Question: at which biaxial strain in the (0001) plane does the in-plane stress of Al2AsP (P3m1) reach 1.2 GPa, within 0.1 GPa? Calculations with CHGNet 0.3.0 in the chgnet package are used to answer it. Only the following settings can be checked: -2, -1, +1 and +2 %.

A first calculation at -2 % returns -1.4 GPa.

Current result: too low. It is known that more stretching needs more tensile stress. That points to +1 %, which gives 0.6 GPa.

On a linear estimate the target lies at about +1.9 %. Running at the nearest available setting, +2 %, yields 1.2 GPa.

That is within tolerance of the target, so the search stops here.